The aim of this search is to find which of 12 crystals that contain tin has a minimum direct gap of 0.60 eV, within 0.09 eV. The minimum direct gap is calculated for one candidate at a time with PBE in ABINIT 10.8.3. Before the present calculations, PBEsol had been used to relax the crystal structures.

The table below gives the known mean atomic mass for every candidate.

| candidate | mean atomic mass (u) |
|---|---|
| K2SnCl6 (P4/mnc) | 45.51 |
| Si2SnO6 (C222) | 30.10 |
| K2SnCl6 (P2_1/c) | 45.51 |
| Ti2SnPbO6 (Fm-3m) | 51.76 |
| SnO2 (P4_2/mnm) | 50.24 |
| WSnO5 (Pm) | 54.65 |
| SnPb4TeS4 (R3m) | 120.33 |
| Ge5SnN8 (R-3m) | 42.42 |
| Si5Sn3 (P-43m) | 62.07 |
| GeSn3O8 (C2/m) | 46.40 |
| Sr2TiSnO6 (Pmm2) | 43.78 |
| SrTi2SnO6 (Fm-3m) | 39.81 |

Earlier results for crystals that contain tin show that those with a higher mean atomic mass mostly have a smaller minimum direct gap, and this guides the choice of candidates. The search started from Ti2SnPbO6, for which the calculated minimum direct gap is 1.32 eV. The last result is too high, so a crystal with a higher mean atomic mass was taken next: Si5Sn3, with a mean atomic mass of 62.07 u. It gave 0.61 eV. The result matches the target of 0.60 eV, so this is the crystal that was looked for.